## Finding the thickness of a film with (110) faces that gives IrO2 (Pa-3) a target mean nearest-neighbour distance

At which thickness of a film with (110) faces does the mean nearest-neighbour distance of IrO2 (Pa-3) reach 1.95 Å, within 0.01 Å? This is answered here by calculations with r2SCAN in the unnamed plane-wave code. For reference, the available settings are 3.4, 5.2, 6.9 and 8.6 Å, and no others.

We begin at 6.9 Å, which gives 1.93 Å. Since the result is too low and the direction is not yet known, the next run is at 8.6 Å. It yields 1.95 Å. With this, the target of 1.95 Å is reached within the tolerance, and no further runs are needed.